# The band gap of AlSb (zinc blende) as a function of strain along [110] under uniaxial stress

Problem: determine the strain along [110] under uniaxial stress that gives AlSb (zinc blende) a band gap of 1.630 eV ± 0.010 eV. Method: G0W0@PBE, as run in VASP 6.6.1. Structural relaxation preceded the calculations and was done with PBEsol. Only the settings -2.4, -1.6, -0.8 and 0 % can be computed.

The search starts at 0 %. The result there is 1.704 eV. An extreme setting was used first, and the value it produced is above the target. Because no setting lies further out, the search proceeds inward to -1.6 %, which gives 1.565 eV. From a linear estimate based on the last two runs, the target should be reached at roughly -0.85 %. The nearest available setting is -0.8 %, so the next run is made there. It gives 1.637 eV. This meets the target of 1.630 eV within the tolerance. The search is complete.

The table that follows summarizes every run above, ordered as performed.

\begin{tabular}{lr}
\hline
strain (\%) & band gap (eV) \\
\hline
0 & 1.704 \\
-1.6 & 1.565 \\
-0.8 & 1.637 \\
\hline
\end{tabular}